**Finding the pressure that gives NbAlRu2 (Heusler) the wanted Young's modulus**

Here's the question: at which pressure does the Young's modulus of NbAlRu2 (Heusler) reach 369.39 GPa, to within 2.00 GPa? We answer it with PBEsol calculations in VASP 6.6.1. Here the choice is fixed in advance: a run is possible at 0, 3, 6, 9 and 12 GPa and at no other setting.

The first run, at 9 GPa, gives 357.77 GPa.

The result is too low. To find out which way to go, we need a second point, taken at 6 GPa, and it comes out at 346.72 GPa.

Drawing a straight line through these two points, the target falls at roughly 12.2 GPa. We go to 12 GPa, the closest setting we can use, and get 368.60 GPa.

That is within the tolerance, so we stop.